We look for the strain along [001] under uniaxial stress at which Hf3TiN4 (Pmm2) has a mean nearest-neighbour distance of 2.2024 Å. A result within 0.0010 Å of this counts as a match. All runs use r2SCAN in VASP 6.6.1. To answer this, we work with a short list of settings: -2.25, -1.5, -0.75 and 0 %. No other settings can be used for the runs.

The first run, at 0 %, gives 2.2196 Å.

The value so far is too high. We know that stretching a crystal usually moves its atoms apart, so the next setting should lie on the side this points to. We try -0.75 %, which gives 2.2132 Å.

The last two runs define a straight line, and that line reaches the target near -2.02 %. The closest setting on offer is -2.25 %. It gives 2.1926 Å.

If we draw a straight line through the last two results, it meets the target at roughly -1.54 %. We take the closest available setting, -1.5 %, and get 2.2029 Å.

That result lies within the tolerance, and we can stop here. The search took four runs.